Adjusting pressure to bring ScGaS3 (P3m1) to a target mean nearest-neighbour distance

Target for ScGaS3 (P3m1): a mean nearest-neighbour distance of 2.345 Å, within 0.001 Å. I vary the pressure and calculate each setting with PBE+D3(BJ) in VASP 6.6.1. My calculations are restricted to 0, 0.5, 1 and 1.5 GPa, so the answer has to come from those runs.

First run at 0 GPa: 2.350 Å. The value so far is too high. Since pressure usually brings the atoms closer together, I moved to 1 GPa, which gives 2.345 Å. This is close enough to 2.345 Å, and the search ends.